# Which of the crystals of three elements has the required volume per atom

We look among 11 crystals of three elements for one with a volume per atom of 14.1 Å³, to within 0.5 Å³. Each candidate is calculated separately with r2SCAN+rVV10 in the unnamed plane-wave code. We already have the mean atomic mass for all candidates, as listed here.

```
candidate  structure  mean atomic mass (u)
Co3NiSi4          R3                 43.48
In2Ge2O5       P-3m1                 50.54
Ge7SnS8           Cm                 55.23
CdPbS2          P3m1                 95.93
La2Si2O7       Fd-3m                 40.54
BaEuSi4        P-3m1                 66.94
AlB2N3          Fmm2                 15.10
TiTaSi         P-62m                 85.63
TiTaC2        P4/mmm                 63.21
Lu2Zr2O7       Fd-3m                 58.58
TiZnO3           R-3                 32.25
```

Among crystals of three elements, a higher mean atomic mass has mostly gone with a larger volume per atom in earlier results, and this guides which candidate to try next.

We start with CdPbS2. It gives 29.4 Å³. That is above the target, so the next candidate should have a lower mean atomic mass: La2Si2O7, whose mean atomic mass is 40.54 u. It gives 11.3 Å³. A straight line through the last two results suggests a mean atomic mass near 49.11 u. In2Ge2O5, at 50.54 u, is the nearest remaining candidate and yields 13.3 Å³. The last two results, joined by a straight line, indicate a mean atomic mass of about 54.54 u. The next candidate is therefore Ge7SnS8, whose mean atomic mass of 55.23 u is closest, and the calculation gives 21.6 Å³. Where this leaves us: the wanted crystal should have a mean atomic mass no lower than 50.54 u and no higher than 55.23 u. No candidate left untried meets that condition, so the search is closed after four runs. The best result was 13.3 Å³, obtained for In2Ge2O5.